### Screening films with (10-10) faces for a target ionisation energy

The task is to find which of 12 films with (10-10) faces has an ionisation energy of 5.78 eV, within 0.05 eV. We shall calculate the ionisation energy with PBEsol in GPAW, taking one candidate after another. Before these calculations, the crystal structures were relaxed with a different method, PBE. Earlier calculations give the band gap for every candidate, as shown here.

```
candidate        crystal structure                     film  band gap (eV)
InN(10-10)                wurtzite                   12.4 Å          0.284
ZnS(10-10)                wurtzite                    6.7 Å          2.275
Sc2GaN3(10-10)               P-3m1                    5.5 Å          2.009
GaAlN2(10-10)                 R-3m                    3.4 Å          0.275
Zn4SeS3(10-10)                   –  13 Å, Se at the surface          1.666
CsTlI2(10-10)                P-3m1                   13.5 Å          2.817
GaAs(10-10)               wurtzite                   17.5 Å          0.590
Al5GaAs6(10-10)               P31m                    6.1 Å          0.888
Sc2InN3(10-10)               P-3m1                    8.5 Å          0.288
LiCl(10-10)                      –  14 Å, Cl at the surface          5.665
AlN(10-10)                wurtzite                   10.8 Å          2.641
GaN(10-10)                       –  11 Å, Ga at the surface          1.506
```

We can use earlier results for films with (10-10) faces here: those with a larger band gap mostly have a higher ionisation energy, so this guides the choice.

1. We start with GaAlN2(10-10), whose ionisation energy comes out as 5.22 eV.
2. The result is below the target, so the next candidate should have a larger band gap. We choose GaN(10-10), with 1.506 eV, and get 5.75 eV.

That falls within the tolerance, so the search among the crystals is complete.